## The surface energy of Al (fcc) as a function of thickness of a film with (001) faces

The question is this. At which thickness of a film with (001) faces does the surface energy of Al (fcc) reach 0.88 J/m², within 0.01 J/m²? We answer it with calculations using SevenNet-l3i5 in SevenNet. Not every setting can be computed. The runs are limited to 4, 6, 8 and 10 Å.

We start at 10 Å. The result is 0.78 J/m². The opening run, at one extreme of the settings, fell short of the target. Because of this, only settings on one side are left. We try 6 Å next and obtain 0.88 J/m². We are now within the tolerance, and the search is complete.